For Sr2SnO4 (I4/mmm), we search for the biaxial strain in the (100) plane that gives a band gap of 3.08 eV within 0.03 eV, using PBE+D3 in SIESTA 5.4.2. Before these calculations, we relax all crystal structures with PBEsol. Runs exist only at the following settings: -2, -1, 0, +1 and +2 %.

A first run at 0 % returns 2.82 eV.

Since the value is too low and one run gives no direction, the next run goes to +2 %. It returns 2.58 eV.

The last two runs, joined by a straight line, point to about -2.2 %. The closest available setting, -2 %, gives 3.08 eV.

This meets the target. The answer is -2 %, which gives 3.08 eV.